Goal of this workflow: a density of 6.27 g/cm³ (within 0.02 g/cm³) for GeTe (R3m), reached by adjusting the pressure. Each run is a PBE calculation in GPAW 26.7.0. The settings available for a run are 0, 0.5, 1 and 2 GPa, and nothing in between.

Our first setting is 0 GPa, which gives 5.95 g/cm³. The result so far is too low. Since pressure raises the density, the next run moves to 1 GPa, which gives 6.12 g/cm³.

A straight line through the last two runs reaches the target at about 1.88 GPa. The nearest available setting is 2 GPa, which gives 6.27 g/cm³. The result falls within the tolerance, which completes the search.